**Search over biaxial strain in the (001) plane for a wanted volume per atom of SiGeO4 (P2_1)**

At which biaxial strain in the (001) plane does the volume per atom of SiGeO4 (P2_1) reach 14.954 Å³ within 0.060 Å³? Determined by calculations with PET-MAD-S 1.6 in UPET. The available settings are limited to 0, +1, +2 and +3 %.

At +2 % the value is 15.062 Å³.

The result is too high, and stretching a crystal usually gives it more volume. The search therefore continues with +1 %, giving 14.782 Å³.

The available settings cannot reach 14.954 Å³ within tolerance. It falls between the results for the neighbours +1 % and +2 %, of which +2 % is nearer at 15.062 Å³. Linear interpolation suggests a setting of about +1.6 %.